# Mean nearest-neighbour distance of CuSn (NiAs type) as a function of share of Cu replaced by Ag

This memo describes a search for the share of Cu replaced by Ag at which CuSn (NiAs type) has a mean nearest-neighbour distance of 2.8158 Å, with a tolerance of 0.0100 Å. The calculations use HSEsol in the unnamed code. Calculations are available only at the following settings: 0, 33.3, 66.7, 83.3 and 100 %.

The starting point is 83.3 %. The result there is 2.7163 Å. The value is too low, and one run alone does not indicate the direction of change. A second run at 100 % gives 2.8120 Å. This satisfies the tolerance, and the search is concluded.